**Searching films with (11-20) faces that contain iridium for a target surface energy**

The question is which of 8 films with (11-20) faces that contain iridium comes within 0.1 J/m² of a surface energy of 2.7 J/m². Calculations with PET-OMAD-S in UPET check one candidate at a time. The mean nearest-neighbour distance of each candidate is known from earlier calculations and appears below.

| candidate | crystal structure | film | mean nearest-neighbour distance (Å) |
|---|---|---|---|
| Al4CuIr(11-20) | R-3m | 6.2 Å | 2.46 |
| Al6Cu3Ir(11-20) | P3m1 | 6.2 Å | 2.46 |
| IrMo(11-20) | WC type | 8.2 Å | 2.59 |
| CuIr(11-20) | R-3m | 4.0 Å | 2.51 |
| IrRu(11-20) | WC type | 8.2 Å | 2.57 |
| Al3Ir(11-20) | P6_3/mmc | 4.3 Å | 2.50 |
| PtIr(11-20) | R-3m | 5.5 Å | 2.56 |
| Pd2Ir2SiGe(11-20) | P3m1 | 8.2 Å | 2.45 |

Earlier results for films with (11-20) faces that contain iridium show a trend: the mean nearest-neighbour distances and surface energies mostly rise together. This trend steers the choice of the next candidate. We start with IrMo(11-20). Its surface energy comes out as 3.1 J/m². That is too high, so the next candidate has a smaller mean nearest-neighbour distance: PtIr(11-20), at 2.56 Å. It gives 2.7 J/m². This crystal is the one the search looks for, and the search ends after two runs.